Calculations with LDA in VASP are used to establish the biaxial strain in the (0001) plane that gives GaAuTe2 (P3m1) a volume per atom of 30.218 Å³, to within 0.070 Å³. Calculations are available only at the settings -2, -1, 0, +1 and +2 %.

At 0 %, a value of 29.467 Å³ is obtained. Because stretching a crystal usually gives it more volume, a value that is too low indicates on which side the search should continue. Accordingly, +2 % is tried next, and 30.185 Å³ is obtained. The result agrees with the target, 30.218 Å³, to within the tolerance. The search is therefore stopped.